Finding the biaxial strain in the (0001) plane that gives In4SbAs2P (R3m) a chosen density

The aim here is a density of 5.22 g/cm³ for In4SbAs2P (R3m), to within 0.01 g/cm³, by adjusting the biaxial strain in the (0001) plane. Each trial is a calculation with r2SCAN+D4 in VASP 6.6.1. Only the following settings can be computed: 0, +1, +2 and +3 %.

At +2 %, the starting point, the result is 5.29 g/cm³. It is known that stretching a crystal usually lowers its density. Because the result obtained so far is too high, the next run uses +3 %, and it yields 5.22 g/cm³. That result lies within the tolerance, and the search ends here, after two runs.